I am looking for the pressure at which the lattice parameter a of InP (zinc blende) comes to 5.85 Å (within 0.01 Å), using rSCAN in VASP 6.6.1. I can only run calculations at the following settings: 0, 2, 4 and 6 GPa.

At 0 GPa I get 5.90 Å. The value so far was too high. Since pressure usually shortens the lattice parameters, I moved to 2 GPa, on the side this points to, and obtained 5.85 Å. This result lies within the tolerance, and I ended the search at this point.